At what biaxial strain in the (001) plane does the density of ZrHfN2 (P4/mmm) reach 10.415 g/cm³, within 0.020 g/cm³? Calculations with PBEsol in Quantum ESPRESSO 7.5 are used to answer this. Runs can be performed only at -0.8, 0, +0.8 and +1.6 %.

The initial run is made at 0 % and gives 10.676 g/cm³. The search has so far produced a value that is too high. Because stretching a crystal usually lowers its density, it proceeds to +1.6 %, where the result is 10.414 g/cm³.

The result meets the target within the tolerance, and the search stops here, after two runs. The runs, interpolated, put exactly 10.415 g/cm³ at a setting of about +1.594 %.